The share of O replaced by S at which the mean nearest-neighbour distance of ZrHfO4 (Cmmm) attains 2.528 Å, to within 0.020 Å, is to be determined. For this purpose, calculations are carried out with PBE using GPAW. The settings open to calculation are restricted to 0, 25, 50, 75 and 100 %.

At 50 %, the first run yields 2.261 Å. The result lies below the target, and one run does not indicate the direction of change. A second run is therefore made at 100 %, giving 2.525 Å. The tolerance is thereby met, and no further runs are needed.